Target: a minimum direct gap of 2.058 eV ± 0.010 eV for ZrSn2S6 (C2/m). Setting varied: biaxial strain in the (001) plane. Method: GLLB-SC, run in GPAW. Structures had been relaxed with r2SCAN+D3(BJ) before these calculations. Only the settings -2.25, -1.5, -0.75 and 0 % are available for runs.

The search starts at -1.5 %, which gives 2.318 eV.

Since the value is too high and the direction is not yet known, the next run is at 0 %. It gives 2.055 eV.

This lies within the tolerance of the target, so no further run is needed. Total: two runs.